Using HSE06@PBE in GPAW 26.7.0, we calculate the band gap of 14 crystals of space group P-4m2 one at a time until we find one at 0.84 eV, within 0.10 eV. We did not relax the structures with the same method. They had been relaxed with PBEsol before these calculations. The following table lists the mean atomic mass of each candidate, known before the search.

| candidate | mean atomic mass (u) |
|---|---|
| HfSn3O8 | 55 |
| Lu2TaNbSi4O16 | 41 |
| YTaO4 | 56 |
| LuNbO4 | 55 |
| Mg4Te3Se | 70 |
| Al3GaSb4 | 80 |
| Cs2Sn2Br3Cl3 | 85 |
| AlGa7As8 | 70 |
| K2Ge2Br3Cl3 | 57 |
| ZnPbTe2 | 132 |
| Mg3HgS4 | 50 |
| ZrHfSe4 | 98 |
| CdZnS2 | 60 |
| Ga3AlN4 | 37 |

For crystals of space group P-4m2, previous results suggest that the mean atomic mass and the band gap tend to move in opposite directions: a higher mean atomic mass mostly means a smaller band gap. The search makes use of this.

We started with CdZnS2, which gives 2.51 eV. Since the value is too high, we picked Cs2Sn2Br3Cl3, which has a higher mean atomic mass of 85 u. The result is 0.80 eV. That matches the target of 0.84 eV within the tolerance, and the search ends after two runs.